LiNbO3 (R-3): finding the biaxial strain in the (0001) plane that gives a target density

The question addressed by these r2SCAN+D3(BJ) calculations in the unnamed code is at which biaxial strain in the (0001) plane the density of LiNbO3 (R-3) equals 4.572 g/cm³, within a tolerance of 0.020 g/cm³. Only the settings -2.4, -1.2, 0, +1.2 and +2.4 % were available for the runs.

Starting from 0 %, the first result is 4.488 g/cm³. At this point the result is too low. It is known that stretching a crystal usually lowers its density. This points the search toward -2.4 %, where the value is 4.671 g/cm³. From the last two runs, a linear estimate puts the target at about -1.1 %. The closest setting available is -1.2 %, and there the result is 4.580 g/cm³. That value is close enough to the target of 4.572 g/cm³, and no further runs are needed.